Which biaxial strain in the (0001) plane gives Si7Ge3 (R3m) a mean nearest-neighbour distance of 2.376 Å, within 0.001 Å? Calculations with Tersoff in LAMMPS 22 Jul 2025 will tell us. Before guessing, remember that the setting can only be -1, 0, +1 and +2 %, because those are the runs we are able to do.

We start at +2 % and get 2.383 Å. We are too high at this point. The physics helps here: stretching a crystal usually moves its atoms apart. So we move to 0 %, and that gives 2.369 Å. A straight line through the last two runs hits the target at about +1.0 %. The nearest available setting is +1 %, and there we get 2.376 Å. Here the result is inside the tolerance, and the search is done after three runs.